Among 12 crystals that contain arsenic, one with a band gap of 3.826 eV, within 0.060 eV, was sought. Each candidate was calculated in turn with r2SCAN+D3(BJ) in VASP. The table below lists the formation energy of the candidates, taken from earlier calculations.

```
candidate         structure  formation energy (eV/atom)
Ga2As3P4N3             P3m1                      0.3570
Al3Sb2As              I-4m2                     -0.3112
Sb2AsTeSe              C2/m                     -0.1084
In3Sb2As              I-4m2                     -0.2444
AsS             zinc blende                      0.5697
Al4GaAs3N2            I-4m2                     -0.5613
AsPTe3                 C2/m                      0.1083
Sc4Sb3AsTe4Se8          R3m                     -0.9039
AsS               rock salt                      0.2067
AsSI                   Pnma                     -0.3256
Sb2AsO2                C2/m                     -0.8316
As2O3                  Fdd2                     -1.2940
```

Among crystals that contain arsenic, a higher formation energy mostly went with a smaller band gap in earlier results, and the search made use of this.

The search started from Al4GaAs3N2, which gave 1.429 eV. Being too low, this pointed to a crystal with a lower formation energy. The choice was As2O3, with -1.2940 eV/atom, and it gave 3.812 eV. With this, the crystal matching 3.826 eV had been found, after two runs.